# Worked solution: matching the in-plane stress of Hf (hcp) by choice of biaxial strain in the (0001) plane

Problem: at which biaxial strain in the (0001) plane does the in-plane stress of Hf (hcp) reach 2.00 GPa, within 0.40 GPa? I answer this with AM05 calculations in VASP. The settings available to me are -2, -1, +1 and +2 %, and nothing in between.

My first calculation is at −2 %, and the result is −4.63 GPa. +1 % is the next setting I try, because the value is too low and more stretching needs more tensile stress. It yields 2.14 GPa. I am now within the tolerance of the target and stop after two runs. Interpolation between the runs places exactly 2.00 GPa near +0.94 %.